The thickness of a film with (11-20) faces at which HfSiC2 (P3m1) reaches a chosen band gap

At which thickness of a film with (11-20) faces does HfSiC2 (P3m1) have a band gap of 1.935 eV, within 0.020 eV? To find out, we run HSE06@PBE calculations in GPAW 26.7.0 at several settings. All structures had been relaxed with r2SCAN before the properties were calculated with a different method. Calculations are available only at 5, 6.7, 8.4 and 10.1 Å, so the answer has to be chosen from among these settings.

The search opens with a run at 5 Å, which gives 1.148 eV. We started at one end of the available settings, and the value there is too low. Only the settings on the opposite side can help, so the next run uses 8.4 Å and yields 1.983 eV. The results at 5 Å and 8.4 Å lie on either side of the target. A run at 6.7 Å, between these settings, gives 1.929 eV. The result agrees with 1.935 eV to within the tolerance, and no further runs are needed.